### Setting the lattice parameter c of AlCdS2Cl (P2/m) by pressure

Calculations with r2SCAN in GPAW 26.7.0 determine at which pressure the lattice parameter c of AlCdS2Cl (P2/m) reaches 7.705 Å, to within 0.009 Å. The accessible settings are limited to 0, 1.5, 3 and 4.5 GPa.

Run one, at 4.5 GPa: 7.647 Å.

So far the result is too low. Because pressure usually shortens the lattice parameters, the search moves to 1.5 GPa. The result there is 7.734 Å.

A straight line through the two latest results meets the target near 2.5 GPa, so the next run uses 3 GPa and gives 7.688 Å.

No setting meets the tolerance. The results for 1.5 GPa and 3 GPa bracket the target of 7.705 Å, but neither lies within tolerance. The closest is 3 GPa, at 7.688 Å. A straight line between the two results reaches 7.705 Å at about 2.4 GPa.

The table gives every run from this text, in order of execution.

| pressure (GPa) | c (Å) |
|---|---|
| 4.5 | 7.647 |
| 1.5 | 7.734 |
| 3 | 7.688 |